The question addressed is at which pressure the lattice parameter b of Al4Sb2AsP (Pm) comes to 4.1878 Å, within 0.0040 Å. It is answered with PBE calculations in VASP. Runs are possible only at the following settings: 0, 1.5, 3 and 4.5 GPa.

The initial calculation is performed at 3 GPa and yields 4.1235 Å. The value obtained so far is too low. Since pressure usually shortens the lattice parameters, 1.5 GPa was run next, and 4.1531 Å was obtained.

From a straight line through the two most recent results, the target is expected near -0.3 GPa. At 0 GPa, the closest available setting, 4.1863 Å is obtained. With this, 4.1878 Å is reached within the tolerance, and no further setting is tried.